The goal is the pressure at which ZnCdSe2 (P3m1) has a band gap of 0.97 eV, to within 0.01 eV. Runs use PBE in FLEUR. Before these calculations, all structures had been relaxed with PBEsol. Runs are restricted to 0, 2, 4 and 6 GPa, and no other settings can be requested.

The first run, at 0 GPa, gives 0.78 eV. Since the first run already sat at the end of the range and fell short of the target, only settings on one side are left. Next is 4 GPa: 0.91 eV. A straight line through the two latest runs hits the target near 5.8 GPa, so the next run is at 6 GPa. It gives 0.97 eV. This meets the target of 0.97 eV within tolerance, and the search ends after three runs in total.